There are 12 crystals of space group C2 to choose from. We want one with a band gap of 1.1 eV, give or take 0.2 eV. We calculate one candidate at a time with PBE in VASP. The crystal structures were relaxed with PBEsol before these calculations. For each candidate, the mean atomic mass is known in advance. The values are listed here.

\begin{tabular}{lr}
\hline
candidate & mean atomic mass (u) \\
\hline
LiAgP2Te6 & 94.24 \\
FePdSn3Pb & 120.93 \\
Si6GeSnO16 & 25.66 \\
NiAuSn6Bi2 & 138.59 \\
LaYSi2O7 & 36.00 \\
ScInSi2O7 & 29.81 \\
LaYAg2W4O16 & 59.79 \\
TaAlAs & 94.28 \\
Nb6SiC2O3 & 54.80 \\
LiAgP2Se6 & 65.06 \\
LiAgP2S6 & 36.91 \\
NbVAg6O8 & 57.44 \\
\hline
\end{tabular}

I used a trend from earlier results for crystals of space group C2. In these, a higher mean atomic mass mostly comes with a smaller band gap.

We start with LiAgP2Te6. The result is 0.0 eV. Since the result is too low, we look for a lower mean atomic mass. LiAgP2Se6 has 65.06 u. Its result is 0.6 eV. The last two results give a linear estimate of about 40.74 u for the mean atomic mass. Among those left, LiAgP2S6 is nearest, at 36.91 u. It gives 1.2 eV. That matches the target of 1.1 eV within the tolerance. The search ends with this crystal.